Crystals of space group P4/mmm that contain tungsten: looking for a given c-axis phonon-limited resistivity at 300 K

Our goal is a c-axis phonon-limited resistivity at 300 K of 12.1 μΩ cm, within 2.0 μΩ cm, among 11 crystals of space group P4/mmm that contain tungsten. We run PBEsol in the unnamed plane-wave code on one candidate at a time. For each candidate, the Drude plasma energy is known from previous calculations:

| candidate | Drude plasma energy (eV) |
|---|---|
| W3Mo | 7.70 |
| Ti2AlW | 4.21 |
| TaW | 7.01 |
| MgPt2W | 5.97 |
| TiAlW2 | 4.99 |
| Nb3W | 8.31 |
| VWGe4 | 3.52 |
| Ru3WSi2 | 5.57 |
| VWSi2Ge2 | 3.29 |
| TiWGe4 | 4.54 |
| NiW | 6.49 |

Among crystals of space group P4/mmm that contain tungsten, a higher Drude plasma energy mostly goes with a lower c-axis phonon-limited resistivity at 300 K, according to earlier results. That helps us decide which candidate to try.

First we calculate NiW and get 20.8 μΩ cm. The value is above the target, so we go to a higher Drude plasma energy. W3Mo, with 7.70 eV, gives 5.3 μΩ cm. The last two results give a linear estimate of about 7.17 eV for the Drude plasma energy. Of the crystals still left, TaW is closest at 7.01 eV. Its result is 12.2 μΩ cm. This is the crystal we were looking for, so the search stops here.